**Screening crystals of space group C2/m for a target transverse speed of sound**

We search 9 crystals of space group C2/m for a crystal whose transverse speed of sound is 2.6 km/s to within 0.1 km/s. Each candidate is calculated separately with MEAM, using LAMMPS.

For all candidates, the mean atomic mass is known in advance:

```
candidate  mean atomic mass (u)
CoCu2                     62.01
MnCoNi6                   58.25
CoNi6                     58.73
MnCo3                     57.93
MnFeNi2                   57.04
Fe5Co2                    56.73
Cu2Pd5                    94.17
MnFe6                     55.72
Co2Cu                     60.47
```

We can use a trend from earlier results for crystals of space group C2/m: those with a higher mean atomic mass mostly show a lower transverse speed of sound.

Fe5Co2 is the first candidate. Its result is 3.2 km/s. Because the last result is too high, the next choice is Co2Cu, a crystal with a higher mean atomic mass (60.47 u). It gives 2.8 km/s. We next take CoCu2, whose mean atomic mass of 62.01 u is closest to the linear estimate of 62.34 u from the last two results. It gives 2.6 km/s. That is within the tolerance, so the search ends with this crystal.